What biaxial strain in the (001) plane puts the mean nearest-neighbour distance of ZnCdTeSe (Pmm2) at 2.5703 Å? Within 0.0010 Å is good enough. We try settings one by one with SOGGA in VASP. Runs are possible at 0, +1, +2 and +3 %. That's the full list.

The first run is at 0 %, and it gives 2.5526 Å. Right now we are too low. Here is the physics: stretching a crystal usually moves its atoms apart. That points to +2 %. The result is 2.5671 Å. Good direction. Not enough, though. We push on to +3 % and get 2.5743 Å. +2 % and +3 % are neighbours. The target of 2.5703 Å lies between their results. Neither result is within the tolerance, though. The closest is +2 %, with 2.5671 Å. A straight line between the two reaches 2.5703 Å at about +2.4 %.

The table below lists every run so far, in order.

```
strain (%)  mean nearest-neighbour distance (Å)
0                                        2.5526
2                                        2.5671
3                                        2.5743
```